Among 12 crystals that contain germanium, which one has a volume per atom of 21.3 Å³ to within 0.7 Å³? I find out by calculating candidates one by one with rev-vdW-DF2, in VASP 6.6.1.

I list the candidates with their mean atomic mass, which is known in advance.

```
candidate    structure  mean atomic mass (u)
Zn2GeTe3          P3m1                  97.7
ZrSi4Ge4C          R3m                  50.6
GeSnPI          Pmn2_1                  87.3
Mg2GePbO4           Cm                  49.1
In4GeTe7         P-3m1                 118.8
Ga2GeTe4           R3m                 103.2
Ge2Sn2Te3Se         Pm                 105.6
Si2GeSnC2         P3m1                  45.3
Cd3GeO4             Cm                  59.2
ZnGeCS            Pmm2                  45.5
GaInGe2Se5        P3m1                  80.5
GeSeS               Pm                  61.2
```

For crystals that contain germanium, earlier results show that a larger volume per atom mostly comes with a higher mean atomic mass. This guides my choice among the candidates.

A first calculation, for ZrSi4Ge4C, gives a volume per atom of 19.7 Å³. The result stays under the target, so the next candidate should have a higher mean atomic mass. For Cd3GeO4, with 59.2 u, I get 14.0 Å³. This goes against the rule: Cd3GeO4 lies further from the target than before. So mean atomic mass alone does not settle the matter, and I continue. To bring the value up I take GeSnPI, whose mean atomic mass of 87.3 u is higher. It yields 27.7 Å³. A linear estimate from the last two results places the target near a mean atomic mass of 74.2 u. The closest remaining candidate is GaInGe2Se5 (80.5 u). It gives 23.3 Å³. Since the result lies above the target, I choose a candidate with a lower mean atomic mass. It is GeSeS (61.2 u), and the result is 21.4 Å³. This run settles the question. GeSeS has a value of 21.4 Å³.